Goal: among 11 crystals of two elements, find one whose static permittivity is 4, allowing 1 either way. We run PBE+D3(BJ) in Quantum ESPRESSO for one candidate at a time.

Earlier calculations give the minimum direct gap for each candidate:

| candidate | structure | minimum direct gap (eV) |
|---|---|---|
| AlP | zinc blende | 3.32 |
| BaCl2 | fluorite | 5.65 |
| SiS2 | Ibam | 3.00 |
| BaI2 | P-62m | 2.95 |
| CdI2 | P6_3mc | 2.29 |
| CaBr2 | Pnnm | 4.54 |
| CaBr2 | rutile | 4.44 |
| BaO2 | I4/mmm | 2.33 |
| HC | P-3m1 | 3.77 |
| MgF2 | CdI2 type | 6.78 |
| PbI2 | CdI2 type | 2.19 |

In earlier results for crystals of two elements, the crystals with a lower static permittivity were mostly the ones with a larger minimum direct gap, so we use the minimum direct gap to guide the search.

The first candidate is AlP, and its static permittivity comes out as 10.

That is too high, so we pick a crystal with a larger minimum direct gap next: BaCl2, whose minimum direct gap is 5.65 eV. It gives 8.

That is too high. The next candidate, MgF2, has a larger minimum direct gap (6.78 eV) and gives 4.

This crystal meets the target of 4 within the tolerance, and the search ends.